For ZnInNiBi (P3m1), the biaxial strain in the (0001) plane is varied until the volume per atom comes to 20.117 Å³ within 0.020 Å³. Runs use VASP with PBEsol. Only the settings 0, +0.5, +1 and +1.5 % are available for runs.

The search starts at +1.5 % with a result of 20.254 Å³. The value is too high, and stretching a crystal usually gives it more volume. The next setting is therefore +1 %, with a result of 20.117 Å³. The result lies within the tolerance of the target, and the search stops after two runs.